### Search over the biaxial strain in the (001) plane for a specified density in Li2S (antifluorite)

Target: a density of 1.71 g/cm³ for Li2S (antifluorite), within 0.01 g/cm³. The setting varied is biaxial strain in the (001) plane, and each run is carried out with AM05 in VASP. Only the settings -2, -1, 0, +1 and +2 % are available for runs in this workflow.

Starting at 0 % gives a value of 1.65 g/cm³. At this point the result is too low. It is known that stretching a crystal usually lowers its density, so the search moves to -2 %, obtaining 1.70 g/cm³. As this falls within the tolerance, the search is complete after two runs.